To find the pressure that brings the minimum direct gap of Al3BN4 (Pm) to 4.249 eV, within a tolerance of 0.010 eV, a sequence of PBE calculations was run with Quantum ESPRESSO 7.5. In practice this question can only be addressed at 0, 2, 4, 6 and 8 GPa, since these are the only settings at which runs are possible.

A calculation at 0 GPa provides the starting value of 4.177 eV. A value that is too low at the very end of the range leaves only the settings on one side to be tried, and the search accordingly moved to 2 GPa, where the result was 4.245 eV. Since this meets the target of 4.249 eV within the tolerance, the search ended here, having required two runs in all.